# Finding the biaxial strain in the (0001) plane that gives GaP (wurtzite) a chosen mean nearest-neighbour distance

Our task is to find the biaxial strain in the (0001) plane that brings the mean nearest-neighbour distance of GaP (wurtzite) to 2.3873 Å, within 0.0009 Å. Each trial is a calculation with PBEsol, run in SIESTA 5.4.2. The available settings are limited to 0, +1, +2 and +3 %. Other settings cannot be computed.

Our first run is at +2 %. It yields 2.3843 Å.

Here the result is too low. Since stretching a crystal usually moves its atoms apart, we can tell where to look rather than guess. The next run uses +3 %, and it yields 2.3868 Å.

This meets the target of 2.3873 Å within the tolerance. The search took two runs.